### Finding the share of In replaced by Ga that gives InSe (C2/m) a chosen lattice parameter a

At which share of In replaced by Ga does the lattice parameter a of InSe (C2/m) equal 4.0199 Å, within 0.0200 Å? Calculations with PBE+D3(BJ) in VASP settle it. Only 0, 25, 50, 75 and 100 % can be used. Other settings are not available for runs.

A first calculation at 0 % gives 4.1407 Å.

No setting lies past the one used first. That first value was too high. The search can therefore move in one direction only. It moves to 50 %, which gives 3.9594 Å.

The last two runs suggest, on a straight line, a setting of about 33 %. The nearest available one is 25 %. At 25 %, the value is 4.0600 Å.

The search ends without a match. The results for 25 % and 50 % bracket 4.0199 Å. No setting lies between them. Neither is close enough. The best is 25 %, which gives 4.0600 Å. A line through both results crosses the target near 35 %.